The question is at which shear strain between [100] and [001] the median optical transition energy of BaTiO3 (P4mm) reaches 10.802 eV, within 0.010 eV. This is answered by calculations with r2SCAN (shifted to the MN15 gap) in VASP. Runs can only be performed at the following settings: 0, +1.8, +3.6 and +5.4 %.

The first run, at 0 %, gives 10.611 eV. +1.8 % was taken next, giving 10.738 eV. This follows because the first run, made at an extreme setting, was too low, so only settings on one side were left.

The last step went the right way but not far enough, so +3.6 % is tried next. It gives 10.773 eV. A straight line through the last two runs reaches the target at about +5.1 %. The nearest available setting is +5.4 %, which gives 10.809 eV. The result is close enough to the target of 10.802 eV, and four runs were needed in total.